**Finding the biaxial strain in the (100) plane that gives Ta2O5 (Pmmn) a chosen minimum direct gap**

At which biaxial strain in the (100) plane does the minimum direct gap of Ta2O5 (Pmmn) reach 2.88 eV, to within 0.01 eV? Calculations with PBEsol in Quantum ESPRESSO 7.5 are used to find out. A run may be requested at -0.5, 0, +0.5 and +1 %, but not at any other setting.

We begin at 0 %, which gives 2.77 eV.

That is too low, and one run does not show which way to go, so a second run is made at +0.5 %. It gives 2.88 eV. The value lies inside the tolerance, so the search finishes with two runs.